To settle which biaxial strain in the (001) plane yields a density of 4.352 g/cm³ for Cu3PS4 (Pm), within 0.007 g/cm³, a series of PBEsol calculations was run in Quantum ESPRESSO. Because runs can only be performed at -1.6, -0.8, 0, +0.8 and +1.6 %, the question comes down to choosing among these settings.

A first calculation at -0.8 % yields 4.321 g/cm³.

So far the result is too low. Physics offers a guide here: stretching a crystal usually lowers its density. Following that hint, the next run uses -1.6 % and yields 4.355 g/cm³.

That is within the tolerance, so the search ends there, after two runs.

Interpolation suggests that precisely 4.352 g/cm³ corresponds to a setting of about -1.529 %.